The substitution energy of 13 bismuth-doped crystals that contain tin is to be calculated with PET-OMat-S in UPET 0.3.1, one candidate at a time, until one meets 0.953 eV within 0.100 eV. Earlier calculations provide the distance to the site's neighbours for every candidate, as summarised below.

```
candidate   crystal structure                      defect  mean distance to neighbours (Å)
Ge3Sn                     R3m  Bi-doped, cell of 28 atoms                             2.86
Si2Ge13Sn                P3m1  Bi-doped, cell of 48 atoms                             2.82
SiGe3Sn2N8                 Pm  Bi-doped, cell of 28 atoms                             2.16
Si2GeSn                  P3m1  Bi-doped, cell of 36 atoms                             2.80
Si4Ge5Sn                   Cm  Bi-doped, cell of 30 atoms                             2.75
MgSnSb2                   R3m  Bi-doped, cell of 28 atoms                             3.05
Si5GeSn2                  R3m  Bi-doped, cell of 32 atoms                             2.73
HfSi2SnO8               I-4m2  Bi-doped, cell of 36 atoms                             2.08
Cu2ZnSnSe4              I-42m  Bi-doped, cell of 32 atoms                             2.80
SnPb3TeSe3                 Cm  Bi-doped, cell of 32 atoms                             3.17
SiSn3O8                  Cmmm  Bi-doped, cell of 24 atoms                             2.21
Ti5Sn3               P6_3/mcm  Bi-doped, cell of 32 atoms                             2.98
GeSnO4                   Cmmm  Bi-doped, cell of 24 atoms                             2.20
```

For bismuth-doped crystals that contain tin, earlier results indicate that the substitution energy is mostly lower where the distance to the site's neighbours is larger, and the search made use of this.

We begin with Bi-doped SiSn3O8, which gives 2.817 eV.

The value exceeds the target, so the next candidate has a larger distance to the site's neighbours. This is Bi-doped Si5GeSn2, with 2.73 Å, and it gives 1.024 eV.

Since this result lies within the tolerance, the crystal is the one sought, and no further candidates were needed.